Calculations with PBE in the unnamed code were run to find the uniaxial strain along z that brings the volume per atom of MgTe (wurtzite) to 35.29 Å³, within 0.05 Å³. Only the following settings are available for the runs: 0, +0.6, +1.2, +1.8, +2.4 and +3 %.

A first run at +1.8 % results in 35.11 Å³. It is known that stretching a crystal usually gives it more volume. As the current value is too low, the next setting is +2.4 %, and it gives 35.32 Å³. That is close enough to 35.29 Å³, so the search stops after two runs. About +2.314 % would give exactly 35.29 Å³, interpolating between the runs.